# Finding a crystal with a target shear modulus among crystals that contain sulfur

I looked for a crystal among 12 crystals that contain sulfur whose shear modulus is 12.9 GPa to within 1.0 GPa, computing one at a time with PET-OMat-S in UPET.

Previous calculations provide the volume per atom for each candidate, listed below.

| candidate | volume per atom (Å³) |
|---|---|
| Zr7HfS4 (Cm) | 20.25 |
| AlCd2AgS4 (I-42m) | 23.83 |
| LiGaS2 (R-3m) | 16.79 |
| Y2MgSiS6 (P-6m2) | 23.05 |
| ZnHg5Se5S (Pm) | 28.83 |
| PtS (P4_2/mmc) | 19.01 |
| Al4CdAs4S (R3m) | 23.96 |
| Zn3Si2GeC3S3 (P31m) | 14.68 |
| Mg5SeS4 (R3m) | 23.83 |
| VCu3SeS3 (R3m) | 20.36 |
| Cd4TeSeS2 (Amm2) | 29.49 |
| In2FeS4 (spinel) | 21.70 |

Going by past results for crystals that contain sulfur, those with a larger volume per atom mostly show a lower shear modulus, and the candidate is chosen accordingly.

Starting with VCu3SeS3: 24.9 GPa.

Above the target. A larger volume per atom is tried with Y2MgSiS6 (23.05 Å³), which gives 12.5 GPa.

So this one matches 12.9 GPa, and the search ends here.